# Selecting from crystals that contain ruthenium by density

Among 10 crystals that contain ruthenium, one with a density of 14.8 g/cm³ is sought. The tolerance is 0.3 g/cm³. Candidates are calculated one after another with r2SCAN+rVV10 in VASP. For every candidate, the mean atomic mass is already known. It is given in the table below.

```
candidate	mean atomic mass (u)
IrRu (P4/mmm)	146.6
RuSe4 (C2/m)	83.4
RuAs2 (Pnnm)	83.6
Ti3Ru (Cmcm)	61.2
Ru4Si3C (R3)	62.6
NiRu (P4/mmm)	79.9
NiPtRuSi6 (P3m1)	58.2
RuO4 (C2/c)	33.0
RuSe2 (CdI2 type)	86.3
TiTaRu2 (P4/mmm)	107.7
```

Among crystals that contain ruthenium, a higher mean atomic mass mostly goes with a higher density. The search uses this to pick candidates.

The first run is for RuSe4. It gives 6.5 g/cm³. This result is too low. A crystal with a higher mean atomic mass is therefore next. This is IrRu, with a mean atomic mass of 146.6 u. It gives 17.6 g/cm³. This is above the target. The next crystal is TiTaRu2, whose mean atomic mass of 107.7 u is lower. It gives 11.9 g/cm³. The search ends without a match. The results so far place the wanted mean atomic mass between 107.7 u and 146.6 u. None of the untried candidates has a mean atomic mass in that range. The closest result is that of IrRu, at 17.6 g/cm³. The search used three runs in total.